For KNbO3 (Amm2), a density of 4.508 g/cm³ is targeted, with a tolerance of 0.010 g/cm³. The biaxial strain in the (100) plane is varied, and each setting is calculated with PBEsol in CP2K. Only the settings -1, 0, +1 and +2 % are accessible in the calculations.

At 0 %, the result is 4.580 g/cm³. The value obtained so far was too high. It is known that stretching a crystal usually lowers its density. The next run therefore used +1 %, on the side this points to. It gave 4.512 g/cm³. With this result, the target of 4.508 g/cm³ is met within the tolerance. The search is complete.